The question is at which pressure the band gap of Sc2Sb2Te3Se3 (Pm) reaches 0.48 eV, within 0.01 eV. Calculations with HSEsol in VASP answer it. The input structures had been relaxed with r2SCAN+D3(BJ). Runs are available only at 0, 1, 2 and 4 GPa.

The first setting is 0 GPa. It gives 0.67 eV. The starting setting was the most extreme one available. Its value exceeded the target. Settings on the far side do not exist, so the search moved the other way. With 2 GPa, the value is 0.56 eV. A straight line through the last two results meets the target near 3.5 GPa. The run at 4 GPa gives 0.48 eV. No further runs are needed. The tolerance is met.